# How to screen crystals of space group P2/m that contain selenium for a target density

This search goes through 10 crystals of space group P2/m that contain selenium to find one with a density of 6.542 g/cm³, within 0.100 g/cm³. The density is calculated with PBE+D3(BJ) in VASP 6.6.1, one candidate at a time. The following table shows the mean atomic mass of each candidate, known in advance.

```
candidate,mean atomic mass (u)
Sn2Se3S,84.4
NbPt3Se8,109.2
Sb2TeSeS,96.4
HfTeSe,128.4
Sb4Te5Se,120.4
TiSeS,53.0
TaPt3Se8,116.5
TaAlSe4,87.3
ZrHfTi2Se8,83.1
VPt3Se8,105.7
```

Among crystals of space group P2/m that contain selenium, those with a higher mean atomic mass have mostly shown a higher density in earlier results. That rule guides the choice here.

1. As a first try, ZrHfTi2Se8 gives 6.184 g/cm³.
2. Because the result is too low, we choose TaAlSe4, whose mean atomic mass of 87.3 u is higher. Its result is 6.605 g/cm³.

This crystal matches the target, which ends the search after two runs.